## Finding the biaxial strain in the (001) plane that gives Ga4Sb3As (Cm) a chosen mean nearest-neighbour distance

We want to find the biaxial strain in the (001) plane at which Ga4Sb3As (Cm) has a mean nearest-neighbour distance of 2.600 Å, give or take 0.001 Å. To do so, we run calculations with MACE-MPA-0 in MACE. It helps to keep in mind that the calculations cover just -1, 0, +1 and +2 %, and nothing beyond these settings.

Starting at 0 %, the calculation returns 2.591 Å. The value so far is too low. Since stretching a crystal usually moves its atoms apart, the next setting to try is +2 %, on the side this points to. It gives 2.610 Å. Following a straight line through the latest two runs leads to roughly +0.9 %. At +1 %, the closest setting, the value is 2.600 Å. That result lies within the tolerance, and the search ends here, after three runs.